Calculations with PBEsol in CP2K 2026.2 are used to find, among 12 crystals that contain boron, a crystal whose effective electron mass equals 0.400 mₑ to within 0.010 mₑ. Only one candidate is calculated at a time. Values of band gap from earlier calculations are given below for all candidates.

```
candidate          band gap (eV)
AlGa3B2N6 (Cm)              2.84
ScGa2BP4 (Pm)               0.53
Al4GaIn2BN8 (Cm)            1.95
GaBAsP (R3m)                0.59
YAl4BN6 (P3m1)              1.96
LiGeBO4 (I-4)               4.63
Al2BAs2P (P3m1)             0.52
SrBPF10 (P-62m)             7.16
BaAlBO3F2 (P-62c)           6.26
B4SbAsP2 (Pmm2)             0.58
Al2GaBN4 (I-42m)            3.00
AlGa2BN4 (Cm)               2.74
```

For crystals that contain boron, a larger band gap has been found in earlier results to go mostly with a larger effective electron mass, and the selection was guided accordingly.

1. The search is started with B4SbAsP2, which gives 0.289 mₑ.
2. This result is too low, so a crystal with a larger band gap is taken next: YAl4BN6, with a band gap of 1.96 eV. It gives 0.400 mₑ.

This crystal is thus the one sought, and no further candidates were calculated. In total, two runs were made.